# Finding the pressure that gives InS (I4/mmm) a wanted lattice parameter c

Here we search for the pressure that gives InS (I4/mmm) a lattice parameter c of 11.170 Å, within 0.003 Å, using HSE06 in VASP 6.6.1. The choice is limited to 0, 0.5, 1 and 1.5 GPa, the only settings at which runs can be made.

At 0 GPa, the first result is 11.210 Å.

The value is too high. Since pressure usually shortens the lattice parameters, the next setting to try is 1 GPa, which gives 11.169 Å.

This is within the tolerance, so the search stops here.

For exactly 11.170 Å, interpolation between the runs gives about 0.976 GPa.